The question was at which thickness of a film with (110) faces the band gap of Cs2PtBr6 (Fm-3m) reached 1.31 eV, within 0.01 eV. It was answered with PBEsol calculations in the unnamed plane-wave code. Runs were available for 3.8, 7.5, 11.3 and 15 Å, and only for these.

The search began at 3.8 Å, which gave 1.88 eV. The value from the first run was too high. That run had used an extreme setting, so all remaining settings lay on one side of it, and 11.3 Å came next, giving 1.33 eV.

The step had been in the right direction but too short. The next run, at 15 Å, went further and gave 1.31 eV. This lay close enough to 1.31 eV, and the search was ended after three runs.